Finding the pressure that gives GaCuAg5Sn (Pmm2) the wanted lattice parameter b

Let's find which pressure brings the lattice parameter b of GaCuAg5Sn (Pmm2) to 5.96 Å, within 0.01 Å. The calculations use revPBE in SIESTA 5.4.2. Runs exist for 0, 2.5, 5 and 7.5 GPa. Those are the only settings we can pick from.

Starting at 0 GPa, the result is 6.03 Å.

The value so far is too high. We know that pressure usually shortens the lattice parameters, so the next setting should lie on the side that corrects this. That points to 2.5 GPa, which gives 5.96 Å. This is close enough to the target of 5.96 Å, and we can stop.